Strain along [100] under uniaxial stress as a control on the volume per atom of PbSbS2Br (C2/m)

For PbSbS2Br (C2/m), the question is which strain along [100] under uniaxial stress yields a volume per atom of 27.674 Å³ within 0.020 Å³. Calculations with PBEsol, carried out in the unnamed plane-wave code, provide the answer. No settings other than -1, 0, +1 and +2 % were considered in the runs.

The search opens with a run at 0 %, which gives 27.578 Å³. The current value is too low, and the physics offers a clear guide here: stretching a crystal usually gives it more volume. Following this, the search turns to +1 %, where the value is 27.684 Å³. The value falls within the tolerance, and the search stops here, having used two runs. An interpolation between the runs places the exact value of 27.674 Å³ near +0.91 %.